This section identifies which of 12 crystals that contain antimony has a minimum direct gap of 1.959 eV, within 0.070 eV. We calculated candidates one by one with PBEsol+D3(BJ) in GPAW. Before these calculations, the structures were relaxed with PBE+D3(BJ). The table gives the mean atomic mass, known beforehand for all candidates.

```
candidate            mean atomic mass (u)
Sb4Te4SeS (Pm)                      110.8
BiSbTe2S (R3m)                      123.6
SbSeS (C2/m)                         77.6
In3SbSe4S2 (Cm)                      84.6
Sb2Se3 (Pnma)                        96.1
InSbI3Cl3 (P3)                       90.5
Bi2Sb4Te3Se6 (C2/m)                 117.4
Bi2Sb2Te3Se3 (Pm)                   128.1
SbAsI3Cl3 (P3)                       85.5
BiSbS3 (P2_1/m)                      85.4
BiSbI3Cl3 (P3)                      102.2
BiSbTe2Se (P2_1/m)                  133.0
```

For crystals that contain antimony, earlier results show that the minimum direct gap is mostly smaller where the mean atomic mass is higher. The search made use of this.

We began with Bi2Sb2Te3Se3, which gives 0.217 eV. To raise the result, we chose SbAsI3Cl3, whose mean atomic mass is lower (85.5 u). This gives 2.404 eV. The linear estimate for the mean atomic mass is 94.2 u. Among those left, Sb2Se3 is closest, at 96.1 u. Its value is 0.765 eV. A straight line through the last two results points to a mean atomic mass near 88.4 u. The nearest candidate left is InSbI3Cl3 (90.5 u), and it gives 1.967 eV. It is therefore the crystal we were looking for. The search took four runs.